Screening crystals of space group R-3m that contain oxygen for a target bulk modulus

Among 10 crystals of space group R-3m that contain oxygen, which one has a bulk modulus equal to 185.1 GPa, to within 7.0 GPa? We answer this by calculating the bulk modulus of candidates in turn, using SevenNet-l3i5+D3(BJ) in SevenNet 0.13.0.

From earlier calculations, the formation energy of each candidate is already known, as listed below.

| candidate | formation energy (eV/atom) |
|---|---|
| Y4HfTi3O14 | -3.448 |
| Ba3Ta2O8 | -3.013 |
| Mg3Zn2O5 | -2.246 |
| CsNaI2O8 | -0.791 |
| Cs3RbO2 | -1.079 |
| Sc3Zn2AlO8 | -2.867 |
| GeSn3Bi4O14 | -1.573 |
| Ba2SrNb2O8 | -2.862 |
| ScAuO2 | -2.245 |
| Y4Hf3TiO14 | -3.570 |

We are guided by earlier results for crystals of space group R-3m that contain oxygen: within this group, a higher formation energy mostly goes with a lower bulk modulus.

Starting with Cs3RbO2, the calculation gives 14.0 GPa. To bring the value up, we move to Y4HfTi3O14, whose formation energy of -3.448 eV/atom is lower. Its result is 188.9 GPa. This crystal is therefore the one we wanted, found after two runs.